Screening crystals that contain aluminium for a target effective hole mass

To find a crystal among 13 crystals that contain aluminium whose effective hole mass equals 0.79 mₑ within 0.06 mₑ, we calculated the effective hole mass candidate by candidate using WC in SIESTA. All calculations were performed on structures that had previously been relaxed with PBE.

The candidates and their band gap, taken from earlier calculations, are summarised in the following table.

| candidate | structure | band gap (eV) |
|---|---|---|
| ScAl2GaO6 | R3 | 4.327 |
| CrAlCdS4 | Imma | 1.024 |
| Al2Ga3As5 | I-4m2 | 0.723 |
| Al6GaAs6P | Imm2 | 1.345 |
| Al6BAs6P | Imm2 | 1.008 |
| AlGa2N3 | P3m1 | 2.192 |
| Al2Ga3N5 | I-4m2 | 2.345 |
| Al3In3AsP5 | Pmm2 | 1.267 |
| ScAl2InO6 | R3 | 3.263 |
| LaAl2BiO6 | R32 | 2.543 |
| AlGaInP3 | Cm | 1.476 |
| Al2GaInN4 | Pm | 1.620 |
| LaY2Al3O9 | P-3m1 | 2.947 |

For crystals that contain aluminium, a larger band gap has mostly been found alongside a larger effective hole mass in earlier results, which informed the order in which candidates were examined.

The initial calculation, for ScAl2GaO6, gives 1.66 mₑ. As the value lies above the target, the search continued with ScAl2InO6, which has a smaller band gap of 3.263 eV and gives 2.14 mₑ. The result for ScAl2InO6 did not follow the expected trend and moved away from the target, a reminder that the band gap is not all that matters. The search went on from there. As the value lies above the target, the search continued with Al3In3AsP5, which has a smaller band gap of 1.267 eV and gives 0.25 mₑ. Going by a linear estimate through the last two results, the target lies at a band gap near 1.837 eV. Among the remaining crystals, Al2GaInN4 is closest with 1.620 eV, and it gives 0.53 mₑ. A straight line through the last two results puts the target at a band gap of about 1.948 eV. Of those left, AlGa2N3 comes nearest (2.192 eV), and it gives 0.44 mₑ. Against the rule of thumb, AlGa2N3 yields a value further from the target, so the band gap alone cannot account for the trend. We continued with the candidates still left. As the value lies below the target, the search continued with LaY2Al3O9, which has a larger band gap of 2.947 eV and gives 0.80 mₑ. For LaY2Al3O9, we obtain 0.80 mₑ, which meets the target, so no further candidates were calculated beyond the six runs already made.